The aim is to find the pressure at which PtS (P4_2/mmc) has an elastic constant C12 of 98.21 GPa, to within 2.00 GPa. Each run uses PET-OMAD-S in UPET. No setting other than 0, 2.5, 5, 7.5 and 10 GPa is available for a run.

The first run, at 0 GPa, gives 66.97 GPa. A value too low at the extreme setting leaves settings on one side only. Of these, 5 GPa comes next. Its result is 78.21 GPa.

The value moved toward the target without reaching it, so the search continues to 10 GPa. There the result is 112.95 GPa. A straight line through the last two runs reaches the target at about 7.9 GPa. The nearest available setting is 7.5 GPa, which gives 99.52 GPa. This is within the tolerance, and the search ends.